Finding a target density among crystals that contain antimony

This search goes through 11 crystals that contain antimony until one reaches a density of 5.8 g/cm³ within 0.1 g/cm³. Calculations use r2SCAN in the unnamed plane-wave code, one candidate at a time.

Known values of the mean atomic mass for the candidates:

| candidate | structure | mean atomic mass (u) |
|---|---|---|
| TiSb | CsCl type | 84.8 |
| La3Sb | Cu3Au type | 134.6 |
| YSb | rock salt | 105.3 |
| Ga4SbP3 | Pm | 61.7 |
| InSb | zinc blende | 118.3 |
| NiSb | NiAs type | 90.2 |
| Ga2SbP | P-4m2 | 73.0 |
| PtSb2 | fluorite | 146.2 |
| Mg3BiSb | P3m1 | 80.7 |
| In4Bi3Sb | P-4m2 | 151.0 |
| B2SbAs | P-4m2 | 54.6 |

The choice of candidate follows a trend seen in earlier results for crystals that contain antimony: a higher mean atomic mass mostly comes with a higher density.

First, La3Sb is calculated, giving a density of 7.1 g/cm³. Too high. The next candidate, YSb, has a lower mean atomic mass of 105.3 u and gives 5.8 g/cm³. This crystal matches the target of 5.8 g/cm³, and the search ends after two runs.